Calculations at the PBEsol level with Quantum ESPRESSO 7.5 were used to find the strain along [001] under uniaxial stress for which the minimum direct gap of Al2Ga2GeO8 (Cm) equals 3.06 eV to within 0.01 eV. The search is limited to the values -2, -1, 0, +1 and +2 %, at which calculations can be performed.

At 0 %, a value of 3.03 eV was obtained. A second run at −1 % was made to determine the direction, since the first value was too low. It yielded 3.06 eV. Agreement within the tolerance was thereby reached after two runs, and the search was ended.